Calculations with PBEsol in VASP 6.6.1 are used to determine the biaxial strain in the (001) plane at which WMo (Cmme) has a strain normal to the plane of 1.415 %, within 0.100 %. Runs can be carried out at -1.5, -0.75, +0.75 and +1.5 %, and at no other settings.

A first calculation is made at -0.75 % and gives 0.686 %.

As the result is too low and a crystal that is stretched in a plane usually gets thinner across it, the search moves to -1.5 %. That run gives 1.351 %.

In total two runs were needed, as this result falls within the tolerance.